**A wanted volume per atom for In2Ge2O7 (C2/m), reached by changing the biaxial strain in the (100) plane**

Goal: the biaxial strain in the (100) plane at which the volume per atom of In2Ge2O7 (C2/m) reaches 12.86 Å³, within 0.02 Å³. Calculations use PBEsol in VASP 6.6.1. Calculations can be done for -3.6, -2.4, -1.2 and 0 % and for no other settings.

At -2.4 %, the first calculation gives 12.70 Å³. Current value: too low. Since stretching a crystal usually gives it more volume, the search moves toward -1.2 %. The run at -1.2 % gives 12.87 Å³. This is close enough. The search is complete after two runs. Exactly 12.86 Å³ corresponds to about -1.27 %, interpolated between runs.